# WSiGe (Cmcm): surface energy as a function of thickness of a film with (010) faces

The question is at which thickness of a film with (010) faces the surface energy of WSiGe (Cmcm) reaches 1.759 J/m², within 0.005 J/m². Calculations with PBE in PySCF answer it. Runs are available only at the following settings: 4, 8.1, 12.1 and 16.1 Å.

At 12.1 Å the result is 1.774 J/m².

The value is too high. One run gives no direction. The second run, at 16.1 Å, yields 1.806 J/m².

The search went the wrong way. Going to the other side, at 4 Å, gives 1.484 J/m².

The target lies between the results at 4 Å and 12.1 Å. The next run is at 8.1 Å, between the two. It gives 1.761 J/m².

This lies within the tolerance, and the search ends.

The table below lists all runs in the order in which they were made.

| thickness (Å) | surface energy (J/m²) |
|---|---|
| 12.1 | 1.774 |
| 16.1 | 1.806 |
| 4 | 1.484 |
| 8.1 | 1.761 |